We look for the biaxial strain in the (001) plane that brings the volume per atom of ZrTi7N8 (C2/m) to 9.907 Å³, allowing a tolerance of 0.010 Å³. The calculations use PET-OMat-S in UPET 0.3.1. Calculations are available only at -1, -0.5, 0, +0.5 and +1 %, so the answer has to be one of these settings.

We begin at 0 % and obtain 9.963 Å³. -1 % is the next choice: the value is too high, and stretching a crystal usually gives it more volume. It yields 9.847 Å³. Fitting a straight line to the last two runs puts the target at about -0.48 %. We take -0.5 %, as close as we can get, and find 9.905 Å³. That is close enough to 9.907 Å³, and the search stops after three runs.

Here, in the order they were made, are all the runs discussed above.

| strain (%) | volume per atom (Å³) |
|---|---|
| 0 | 9.963 |
| -1 | 9.847 |
| -0.5 | 9.905 |